Which crystal, of 9 crystals that contain tantalum, reaches a density of 8.7 g/cm³, within 0.4 g/cm³? Candidates are calculated singly with PBEsol in GPAW. The table lists the known mean atomic mass for each candidate.

\begin{tabular}{lr}
\hline
candidate & mean atomic mass (u) \\
\hline
Ta2ReW3 (Cmm2) & 183 \\
TaNb2SbC2S2 (Pmm2) & 72 \\
Ti2Ta2Nb2C3 (C2/m) & 75 \\
TaNbV2N4 (Pmm2) & 54 \\
TaCdO3 (cubic perovskite) & 68 \\
Ti2TaNi2Si3 (Pm) & 60 \\
Li2TaNbSe6 (P4/m) & 76 \\
HfTaC2 (P4/mmm) & 96 \\
TiTaIr2 (P4/mmm) & 153 \\
\hline
\end{tabular}

Among crystals that contain tantalum, a higher mean atomic mass has mostly gone with a higher density in earlier results. The choice follows this trend. First: Ti2Ta2Nb2C3. Result: 9.4 g/cm³. That is too high, so the next candidate has a lower mean atomic mass: TaCdO3, at 68 u. It gives 8.9 g/cm³. This is the crystal that was looked for, so the search ends.